Runs with PET-MAD-S 1.6+D3(BJ) in UPET are to find the biaxial strain in the (0001) plane at which the strain normal to the plane of In2Se3 (P6_1) is −0.8 %, within 0.1 %. Only -1, -0.5, +0.5 and +1 % are available as settings.

The first setting, −0.5 %, gives 0.4 %.
Because a crystal that is stretched in a plane usually gets thinner across it and the current value is too high, +1 % is tried next. It gives −0.8 %.
That meets the target of −0.8 % within tolerance after two runs. Search complete.